### Setting the volume per atom of MnFe2Ni8Pd (P4mm) by strain along [001] under uniaxial stress

This search determines the strain along [001] under uniaxial stress that brings the volume per atom of MnFe2Ni8Pd (P4mm) to 11.48 Å³ (tolerance 0.01 Å³). Each run is a PET-OMat-S calculation in UPET. Runs are available only at -0.75, 0, +0.75 and +1.5 %.

At 0 %, the starting point, the result is 11.51 Å³.
The result so far is too high. Since stretching a crystal usually gives it more volume, the next run uses −0.75 %, which gives 11.48 Å³.
This is within the tolerance, and the search ends.